This memo tracks a search on Pd2Ge (P6_3/mmc). The pressure is varied until the density is 11.130 g/cm³ within 0.030 g/cm³. All runs use PBEsol in CP2K. Runs are possible at 0, 2.5, 5, 7.5 and 10 GPa only.

At 0 GPa, the first calculation gives 10.577 g/cm³. The value so far is too low. Since pressure raises the density, the next setting is 2.5 GPa. It gives 10.727 g/cm³. By a straight line through the last two results, the target lies at about 9.2 GPa. Closest setting: 10 GPa. It gives 11.129 g/cm³. The result is close enough to 11.130 g/cm³. The search ends here, after three runs.